# Identifying a crystal with a given Debye temperature among crystals of space group P-6m2 that contain nitrogen

The task is to find, among 10 crystals of space group P-6m2 that contain nitrogen, a crystal whose Debye temperature is 533.2 K, within 10.0 K. Each candidate is calculated in turn with PET-OMat-S as implemented in UPET.

As a guide, the known values of the mean atomic mass are listed below for each candidate.

| candidate | mean atomic mass (u) |
|---|---|
| Ta5MoN6 | 90.40 |
| V5MoN6 | 36.23 |
| TiTa4N5 | 84.17 |
| V5W2N7 | 51.46 |
| Nb5MoN6 | 53.71 |
| Nb5C2N3 | 53.06 |
| TaVN2 | 64.98 |
| WMoN2 | 76.95 |
| HfV5N6 | 43.10 |
| TiTa2CN2 | 74.97 |

In crystals of space group P-6m2 that contain nitrogen, as earlier results show, those with a higher mean atomic mass mostly have a lower Debye temperature. The search is directed accordingly.

Starting with Nb5C2N3, we obtain a Debye temperature of 707.1 K. With the result above the target, we continue with WMoN2, whose mean atomic mass is higher at 76.95 u. It gives 498.5 K. A linear estimate from the last two results places the target near a mean atomic mass of 72.98 u. The closest remaining candidate is TiTa2CN2 (74.97 u), which yields 579.5 K. For the wanted crystal, the guiding rule and the computed results point to a mean atomic mass in the range from 74.97 u to 76.95 u. None of the candidates not yet tried lies within that range, and so the search stops after the three runs. The nearest value we obtained was 498.5 K, for WMoN2.